### Screening crystals that contain arsenic for a given elastic constant C44

Target: an elastic constant C44 of 24.4 GPa, within 0.7 GPa. Candidates: 8 crystals that contain arsenic. Method: r2SCAN+SOC in the unnamed plane-wave code, one candidate per run. Known values of the mean nearest-neighbour distance, from previous calculations, for all candidates:

```
candidate         mean nearest-neighbour distance (Å)
GaInSbAs (R3m)                                 2.5539
Ga4SbAsP2 (R3m)                                2.4108
Ga7Sb3As4 (R3)                                 2.4992
Al4SbAsP2 (R3m)                                2.4234
GaInBiAs (R3m)                                 2.5816
InAs (rock salt)                               2.8406
Sr3BiAs (Pm-3m)                                3.1728
In4SbAsP2 (R3m)                                2.6062
```

The search is guided by earlier results for crystals that contain arsenic, in which a larger mean nearest-neighbour distance mostly came with a lower elastic constant C44.

1. The first candidate is Ga4SbAsP2. Its elastic constant C44 comes out as 41.0 GPa.
2. Since the value is above the target, the search moves to a larger mean nearest-neighbour distance. InAs, at 2.8406 Å, yields 22.9 GPa.
3. This is too low, so the next candidate has a smaller mean nearest-neighbour distance: In4SbAsP2, with 2.6062 Å. It gives 24.7 GPa.

The crystal meets the criterion, so no further candidate is needed. Total: three runs.